For As2O5 (Fdd2) we ask which biaxial strain in the (100) plane gives a volume per atom of 16.0 Å³ within 0.1 Å³. The answer comes from a series of PBEsol calculations carried out in VASP. Our choice is restricted to -2.4, -1.2, 0, +1.2 and +2.4 %, because these are the only settings at which a run can be done.

The starting run at 0 % comes out at 15.5 Å³. At this point the value is too low. Recall that stretching a crystal usually gives it more volume. Following this, we move to +1.2 %, which gives 15.7 Å³.

A straight line through the last two runs reaches the target at about +3.0 %. The nearest setting available is +2.4 %, and it gives 15.9 Å³. With this, we are within the tolerance of the target, and no further runs are needed.